Which of 11 crystals of space group I4mm has a volume per atom of 10.80 Å³ within 0.40 Å³? Candidates are calculated one after the other with LAK in VASP.

Known values of the mean atomic mass for all candidates are given in the following table.

```
candidate	mean atomic mass (u)
SrPtGe3	100
WSiGe	95
MnAlMo	59
ZrTi3NbN5	40
CaFe2AsP	52
SrPtSn3	128
AlWMo	102
SrPtSi3	73
Ti3NbMoN5	40
TiCu2AgMo	76
TiTaCu2Ag	93
```

For crystals of space group I4mm, earlier results indicate that a higher mean atomic mass mostly goes with a larger volume per atom. The next candidate is chosen on this basis. The first candidate is SrPtSi3. Its volume per atom comes out as 18.57 Å³. The result exceeds the target. The next candidate has a lower mean atomic mass: ZrTi3NbN5 (40 u), which gives 10.66 Å³. This crystal is the one sought, and the search ends.